Problem: which of 14 films that contain aluminium has an electron affinity of 4.30 eV, within 0.06 eV? We calculate the electron affinity one candidate at a time, with PBE in Quantum ESPRESSO 7.5.

The table lists the band gap of each candidate. These values come from earlier calculations.

```
candidate             crystal structure                    film  band gap (eV)
AlInSbAs(110)                    P222_1                  13.1 Å          0.831
Al4C3(11-20)                       R-3m                   5.0 Å          0.273
Al2GaInN4(100)                      I-4                   4.6 Å          0.553
Al3GaPN3(11-20)                    P3m1                   6.6 Å          1.493
ScAl3O6(10-10)                    P-3m1                   5.4 Å          3.075
ScAlO3(001)                        C2/m                  17.3 Å          3.407
Al3In3Sb2AsP3(10-10)               P31m                  18.9 Å          0.416
AlGa2AsPN(010)                        –  7 Å, As at the surface          1.740
AlGaPN(11-20)                       R3m                   5.3 Å          0.668
AlB3N4(11-20)                      P3m1                   6.8 Å          2.249
Al2GaP3(11-20)                     P3m1                   7.8 Å          1.380
Al2In3SbAs4(11-20)                  R3m                   4.3 Å          1.598
ScAl2GaN4(010)                       Cm                   8.1 Å          2.184
Al3AsP2(100)                     Pmn2_1                   5.9 Å          0.377
```

For films that contain aluminium, earlier results link the band gap to the electron affinity. A larger band gap mostly comes with a smaller electron affinity. The search follows this trend.

Step 1: calculate AlGaPN(11-20). The result is 4.60 eV. The result exceeds the target. The next candidate should have a larger band gap. We take Al2GaP3(11-20), whose band gap is 1.380 eV, and obtain 4.27 eV. The result agrees with the target 4.30 eV within the tolerance. The search ends with this crystal after two runs.